The goal is the pressure that brings the band gap of CsKICl (P4/mmm) to 3.98 eV, with a tolerance of 0.01 eV. The runs use PBEsol+D3 in GPAW 26.7.0. We can run calculations only at 0, 0.5, 1 and 2 GPa.

The first run, at 0 GPa, gives 3.95 eV. An extreme setting gives the first value, and that value is too low. The search therefore continues on the one remaining side with 1 GPa, which returns 4.01 eV.

A straight line through the last two runs reaches the target at about 0.50 GPa. The nearest available setting is 0.5 GPa, which gives 3.98 eV. With the result inside the tolerance around the target of 3.98 eV, the search finishes after three runs.